At which biaxial strain in the (001) plane does the volume per atom of Mo4SiGe7 (Pm) reach 16.32 Å³, to within 0.05 Å³? Calculations with PBEsol in GPAW are used to find out. The choice of settings is limited to 0, +1.5, +3 and +4.5 %, and no further values can be calculated.

We begin at 0 %, which gives 15.29 Å³. So far the result is too low. Given that stretching a crystal usually gives it more volume, the setting on the side indicated is +1.5 %, and it yields 15.64 Å³.

A linear estimate from the last two runs puts the target at roughly +4.4 %. We therefore run at +4.5 %, the closest available setting, and obtain 16.34 Å³. Since this is close enough to 16.32 Å³, the search ends at this point.